Among 12 crystals with the cubic perovskite structure that contain oxygen, we look for one with a density of 6.83 g/cm³, within 0.20 g/cm³. The density is calculated for one candidate at a time with SevenNet-l3i5 in SevenNet 0.13.0. The mean atomic mass of every candidate is already known and is listed in the table below.

\begin{tabular}{lr}
\hline
candidate & mean atomic mass (u) \\
\hline
LaAgO3 & 59 \\
SrSbO3 & 51 \\
MgTiO3 & 24 \\
HfPbO3 & 87 \\
ZrGeO3 & 42 \\
GaCoO3 & 35 \\
TiGeO3 & 34 \\
KTaO3 & 54 \\
PbBiO3 & 93 \\
GaInO3 & 47 \\
BaBiO3 & 79 \\
YTiO3 & 37 \\
\hline
\end{tabular}

Earlier results for crystals with the cubic perovskite structure that contain oxygen show that those with a higher mean atomic mass mostly have a higher density as well. This trend guides the choice among the candidates.

The calculation for ZrGeO3, the first candidate, gives 4.95 g/cm³. Since the value falls short, the search moves to LaAgO3, whose mean atomic mass of 59 u is higher. It gives 7.06 g/cm³. A linear estimate from the two latest results suggests a mean atomic mass of roughly 57 u. Among those not yet tried, KTaO3 is nearest, with 54 u. Its result is 6.79 g/cm³. This is close enough to the target of 6.83 g/cm³, so this crystal is the one the search was looking for, found after three runs.